### Search for the biaxial strain in the (100) plane at which ZrNb2N3 (Immm) reaches a set mean nearest-neighbour distance

Aim: the biaxial strain in the (100) plane that brings the mean nearest-neighbour distance of ZrNb2N3 (Immm) to 2.182 Å, within 0.003 Å. Method: PET-OMat-S in UPET. I can run the calculations only at the following settings: -2.4, -1.2, 0, +1.2 and +2.4 %.

I begin with a run at 0 % and obtain 2.222 Å.

So far the value is too high. It is known that stretching a crystal usually moves its atoms apart. I therefore choose -1.2 % as the next setting and obtain 2.210 Å.

Moving in the same direction, I run next at -2.4 % and obtain 2.183 Å.

This is within the tolerance, so I stop here.

I list the complete sequence of runs below, in the order in which I performed them.

| strain (%) | mean nearest-neighbour distance (Å) |
|---|---|
| 0 | 2.222 |
| -1.2 | 2.210 |
| -2.4 | 2.183 |